**Finding the share of Ni replaced by Pd that gives FeNiPt (Cm) a chosen density**

The aim is to find the share of Ni replaced by Pd at which FeNiPt (Cm) has a density of 13.24 g/cm³, within 0.02 g/cm³. The runs were made with PBE in the unnamed code. Only the settings 0, 25, 50, 75 and 100 % are available for runs.

A first run is made at 75 %. It gives 13.45 g/cm³. This lies above the target. To see which way the value moves, a second run is made at 100 %, which gives 13.56 g/cm³. Following a straight line through the last two runs, the target lies near 27 %. The next run uses 25 %, the nearest setting, and gives 13.24 g/cm³. Since this falls within the tolerance, the search is complete after three runs.